Using Quantum ESPRESSO 7.5 with TPSS, we screen 14 crystals that contain bromine one by one for a band gap of 3.559 eV within 0.100 eV. Before these calculations, each structure was relaxed with r2SCAN. Known values of mean atomic mass for all candidates are given below.

```
candidate                   mean atomic mass (u)
CaBr2 (Pnnm)                                66.6
CsCdBr3 (cubic perovskite)                  97.0
CsCaBr3 (cubic perovskite)                  82.5
Ca4IBr7 (Cm)                                70.5
CsAg2BrCl2 (Cmcm)                           83.2
Cs3ZnBr5 (I4/mcm)                           96.0
KAgBr2 (P-3m1)                              76.7
CaBrCl (P2/m)                               51.8
CaBr2 (fluorite)                            66.6
Rb12IBr10Cl (C2/m)                          82.8
Sr4IBr7 (Cm)                                86.4
LaBr3 (P6_3/m)                              94.7
Cs3CdBr5 (I4/mcm)                          101.2
NaCaBr3 (cubic perovskite)                  60.6
```

The choice is guided by earlier results for crystals that contain bromine: those with a higher mean atomic mass mostly have a smaller band gap.

CsCaBr3 is tried first, with a band gap of 4.805 eV.

The value is too high. CsCdBr3, with a higher mean atomic mass (97.0 u), gives 1.011 eV.

A straight line through the last two results puts the target at a mean atomic mass of about 87.3 u. Of the remaining candidates, Sr4IBr7 (86.4 u) comes nearest and gives 4.434 eV.

Joining the last two results by a straight line gives a mean atomic mass of about 89.1 u for the target. LaBr3, with 94.7 u, is nearest and gives 3.535 eV.

This crystal meets the target of 3.559 eV, ending the search after four runs.